## Target band gap for CsPbI2Br (P4/mmm): search over pressure

Using VASP with MS2, we vary the pressure for CsPbI2Br (P4/mmm) until its band gap comes to 0.754 eV, within 0.070 eV. Structures used here come from earlier relaxations with PBEsol. Calculations can be done at 0, 1, 2 and 4 GPa only, which sets the resolution of the answer.

Starting from 0 GPa, the calculation returns 1.324 eV. Run one was made at the edge of the available settings. Its value was too high, which leaves settings on one side only. Setting 2 GPa comes next and gives 0.941 eV.

Since the last step fell short, we go on to 4 GPa, which returns 0.614 eV. Neither 2 GPa nor 4 GPa meets the tolerance, although the target of 0.754 eV lies between their results and the two settings are neighbours. The closest result is 0.614 eV, from 4 GPa. Drawing a straight line between both results gives about 3.1 GPa for the target.